We look for a minimum direct gap of 1.13 eV, within 0.09 eV, among 9 crystals of three elements. The minimum direct gap is calculated with rSCAN in GPAW 26.7.0, one candidate at a time. The structures used here come from an earlier relaxation with PBEsol. Each candidate comes with a known mean atomic mass, listed here:

```
candidate         mean atomic mass (u)
MgZnO2 (P4/mmm)                     30
Cs2GeCl6 (Fm-3m)                    61
RhAgO2 (R-3m)                       61
ZnSnAs2 (I-42d)                     83
CsCuI3 (C222_1)                    115
TaNbN2 (Pc)                         75
Al2GeO4 (spinel)                    27
Al2AsP (R3m)                        40
TaGaC2 (P6_3mc)                     69
```

Among crystals of three elements, a higher mean atomic mass mostly goes with a smaller minimum direct gap, according to earlier results. That helps us pick the next candidate.

First candidate: MgZnO2. Its minimum direct gap is 3.67 eV.

This is too high, so we go to a crystal with a higher mean atomic mass. That is ZnSnAs2, with 83 u. Its result is 0.33 eV.

Using a straight line through the last two results, we aim for a mean atomic mass near 70 u. The best match left is TaGaC2, at 69 u. It gives 1.41 eV.

From the last two results, a straight line points to a mean atomic mass of roughly 73 u. We take TaNbN2, with 75 u, as the closest. It gives 1.11 eV.

It meets the target within the tolerance. We have found our crystal.